At what biaxial strain in the (001) plane does the bulk modulus of GaAs (zinc blende) reach 56.9 GPa, to within 1.0 GPa? We answer this with calculations using PBEsol in Quantum ESPRESSO. The choice is restricted to 0, +1.5, +3 and +4.5 %, since these are the only settings at which a run can be made.

The first run, at 0 %, gives 69.8 GPa. An extreme setting was used first, and it produced a value above what we want. The search can only go one way from there. The next run, with +1.5 %, gives 64.7 GPa. The last step went the right way but not far enough, so we go on to +3 %. This gives 59.8 GPa. A linear estimate from the last two runs puts the target near +3.9 %. The nearest setting we can use is +4.5 %, and it gives 55.0 GPa. The target of 56.9 GPa lies between the results for +3 % and +4.5 %, two neighbouring settings, but neither result is within the tolerance. The closer of the two is +4.5 %, with 55.0 GPa. A straight line between the two results reaches the target at about +3.9 %.